The task is to find, among 11 crystals that contain vanadium, a crystal whose elastic constant C11 is 269.75 GPa to within 10.00 GPa. Each candidate is calculated separately using UPET 0.3.1 with PET-OMat-S.

Before choosing, I collected the formation energy of each candidate from earlier calculations, as shown in the following table.

| candidate | formation energy (eV/atom) |
|---|---|
| Zr2Hf2NbVN6 (P3m1) | −1.5294 |
| VNi2RuSi8 (P4/mmm) | −0.2415 |
| TaVRh2 (P4/mmm) | −0.4126 |
| VFeNi6 (Fm-3m) | −0.1205 |
| Ta3VCrC5 (R3m) | −0.4103 |
| Ta2V2Si4As3P (I4mm) | −0.4714 |
| TiNbVN3 (P3m1) | −1.2339 |
| Hf4VN3 (P6_3/mmc) | −1.2854 |
| LuVHg (I4mm) | 0.1182 |
| Zr2VCN2 (P3m1) | −1.2822 |
| ThV2H2 (P6/mmm) | 0.0407 |

Earlier results for crystals that contain vanadium indicate that the elastic constant C11 tends to be lower when the formation energy is higher, so I chose candidates with this in mind.

1. First I calculated Ta2V2Si4As3P, and the elastic constant C11 is 339.37 GPa.
2. Since the result is too high, I moved to VFeNi6, whose formation energy is higher at −0.1205 eV/atom. The result is 275.84 GPa.

The calculation for VFeNi6 gives 275.84 GPa, which meets the target. I needed two runs.